Question: which of 12 crystals of space group P3m1 reaches a maximum zone-centre phonon frequency without LO shift of 231.86 cm⁻¹, within 30.00 cm⁻¹? Candidates are taken one by one and calculated with r2SCAN in the unnamed code.

Here are the volumes per atom of all candidates, taken from earlier calculations.

```
candidate	volume per atom (Å³)
Si7PbC8	11.200
MgZnHgO3	13.400
Hg6Te3Se2S	31.905
Si5SnC6	11.233
Cd6SeS5	25.952
MgZn2Se3	23.880
HfZnN2	12.047
Zr2TaC2N	12.121
TaVMoP3	14.506
In6AsPN4	18.904
MgCdTe2	34.543
TiNbSi	17.353
```

The choice is guided by a trend seen earlier for crystals of space group P3m1. Those with a larger volume per atom mostly show a lower maximum zone-centre phonon frequency without LO shift.

The first candidate is Si7PbC8, with a maximum zone-centre phonon frequency without LO shift of 954.70 cm⁻¹. The result is too high. We move to a crystal with a larger volume per atom, Hg6Te3Se2S (31.905 Å³), which gives 237.82 cm⁻¹. That matches the target 231.86 cm⁻¹ within the tolerance, and the search ends after two runs.